Target minimum direct gap: candidates from crystals of three elements

We are looking for a crystal with a minimum direct gap of 0.9 eV, give or take 0.1 eV, among 8 crystals of three elements. Each candidate is calculated in turn with AM05, using Elk 10.4.9. The crystal structures had been relaxed beforehand with PBEsol. Below, for each candidate, is its mean atomic mass, which is known beforehand.

```json
[
  {"candidate": "NaNbO3 (cubic perovskite)", "mean atomic mass (u)": 32.78},
  {"candidate": "AlInP2 (R3m)", "mean atomic mass (u)": 50.94},
  {"candidate": "CdPbS2 (Pmmn)", "mean atomic mass (u)": 95.93},
  {"candidate": "ZnIn2Te4 (I-4)", "mean atomic mass (u)": 115.06},
  {"candidate": "ZnPbS2 (Pmmn)", "mean atomic mass (u)": 84.17},
  {"candidate": "In2AsP (P-4m2)", "mean atomic mass (u)": 83.88},
  {"candidate": "LuTaO4 (P-4m2)", "mean atomic mass (u)": 69.99},
  {"candidate": "KTaO3 (cubic perovskite)", "mean atomic mass (u)": 53.61}
]
```

The choice is steered by earlier results for crystals of three elements, in which mean atomic mass and minimum direct gap mostly move in opposite directions, a higher mean atomic mass going with a smaller minimum direct gap.

The calculation for LuTaO4, the first candidate, gives 2.7 eV.

As the result is above the target, the next candidate should have a higher mean atomic mass. ZnIn2Te4, at 115.06 u, comes out at 0.9 eV.

This crystal meets the target of 0.9 eV, so no further candidates need checking.